### Finding the right share of Te replaced by S for a chosen band gap in SrTe (rock salt)

The goal is a band gap of 2.291 eV for SrTe (rock salt), give or take 0.040 eV. The question is what share of Te replaced by S gets there. We use PBEsol calculations in Quantum ESPRESSO 7.5 to find out. Runs were possible at a fixed set of settings only. These were 0, 25, 50, 75 and 100 %.

The search begins at 50 %, with a result of 1.739 eV. The result is below the target. We need a second point to learn the direction. At 25 %, we get 1.661 eV. This made things worse. A run on the other side, at 75 %, gives 2.011 eV. Right direction, too small a step. At 100 %, further on, the result is 2.304 eV. This is close enough to the target of 2.291 eV. The search stops after four runs. The runs suggest, by interpolation, that 2.291 eV itself is reached at about 98.9 %.